Finding the biaxial strain in the (110) plane that gives LaIrSi3 (I4mm) a chosen density

We want to know at which biaxial strain in the (110) plane the density of LaIrSi3 (I4mm) reaches 7.882 g/cm³, within 0.010 g/cm³. We answer this with AM05 calculations in VASP. Runs are available at -2.25, -1.5, -0.75 and 0 % and at no other settings.

We begin at −1.5 % and obtain 7.943 g/cm³. The value obtained so far is too high. Since stretching a crystal usually lowers its density, the next run uses −0.75 %, which gives 7.877 g/cm³. With this result inside the tolerance, we stop after two runs. By interpolation, the setting for exactly 7.882 g/cm³ lies at about −0.807 %.